Calculations with PBE+D3(BJ) in GPAW were run on one candidate at a time to find which of 13 crystals that contain cadmium had a maximum zone-centre phonon frequency without LO shift of 186.24 cm⁻¹, within 5.00 cm⁻¹. Earlier calculations had already given volume per atom for every candidate. These values are listed below.

| candidate | volume per atom (Å³) |
|---|---|
| CdSe (wurtzite) | 28.4 |
| Cd2PI (R3m) | 31.0 |
| ZnCdSe2 (P3m1) | 25.4 |
| ZnCd2I6 (P-3m1) | 34.2 |
| CaCdI4 (C2/m) | 37.5 |
| CdCl2 (R-3m) | 24.9 |
| CdHgI2Br2 (P-4m2) | 36.7 |
| ZnCdAsCl (R3m) | 26.9 |
| CaCdBr4 (C2/m) | 30.5 |
| CdHgBr4 (P-4m2) | 33.1 |
| ZnCdCl4 (C2/m) | 23.0 |
| MgCdCl4 (C2/m) | 23.5 |
| CdO (wurtzite) | 16.4 |

For crystals that contain cadmium, earlier results indicated that maximum zone-centre phonon frequency without LO shift mostly fell as volume per atom rose, with a larger volume per atom giving a lower maximum zone-centre phonon frequency without LO shift. Candidates were chosen accordingly. The first candidate was ZnCdAsCl, with a maximum zone-centre phonon frequency without LO shift of 253.15 cm⁻¹. The value was too high. The search moved to a larger volume per atom with Cd2PI (31.0 Å³), which gave 298.77 cm⁻¹. With Cd2PI, the value went the wrong way despite the rule of thumb, so volume per atom was not the only factor. The search was continued. Since the last result exceeded the target, CdHgI2Br2 was tried next, as its volume per atom of 36.7 Å³ was larger. It gave 168.94 cm⁻¹. To bring the value up toward the target, ZnCd2I6 was taken next for its smaller volume per atom of 34.2 Å³. The result was 162.38 cm⁻¹. Contrary to the rule of thumb, ZnCd2I6 moved the result away from the target. This showed that volume per atom alone did not decide the outcome, and the search went on. Since the last result fell short of the target, CdHgBr4 was tried next, as its volume per atom of 33.1 Å³ was smaller. It gave 188.32 cm⁻¹. This crystal was within the tolerance of the target, and the search ended after five runs.